Finding the pressure that gives HgTe (zinc blende) a chosen mean nearest-neighbour distance

At which pressure does the mean nearest-neighbour distance of HgTe (zinc blende) reach 2.86 Å, within 0.01 Å? Calculations with PET-OMat-S in UPET answer this. Calculations are available only at the following settings: 0, 1, 2 and 4 GPa.

We start at 0 GPa and obtain 2.89 Å. The value so far is too high. Since pressure usually brings the atoms closer together, the next setting should lie on the side this indicates, so we try 1 GPa. It gives 2.86 Å. The search therefore ends after two runs, since the result is within the tolerance.